# Crystals that contain nickel screened for a given volume per atom

Among 11 crystals that contain nickel, we looked for a crystal with a volume per atom of 15.69 Å³, within 0.40 Å³. Each candidate was calculated separately with PBEsol in GPAW 26.7.0. The table below gives the mean atomic mass of every candidate, which was known beforehand.

```
candidate,mean atomic mass (u)
Hf2NiPtSi4 (Pm),90
NiO (R-3m),37
NiSeS (P2_1/c),57
NaNiSe2 (C2/c),60
ZrHf2NiSi4 (Pm),77
NiIrGe2 (P2_1/m),99
NiTe2 (CdI2 type),105
Ni3Si5P (P3m1),39
HfCoNiSi2 (C2/m),70
Ni3SeO6 (R3),35
ZrAlNi2 (Heusler),59
```

Earlier results for crystals that contain nickel showed that those with a higher mean atomic mass mostly had a larger volume per atom, and this guided the choice of candidates. ZrAlNi2 was taken first, and its volume per atom came out at 13.88 Å³. That was too low, so a crystal with a higher mean atomic mass came next: ZrHf2NiSi4, whose mean atomic mass was 77 u. It gave 15.97 Å³. This was the crystal in question, found after two runs.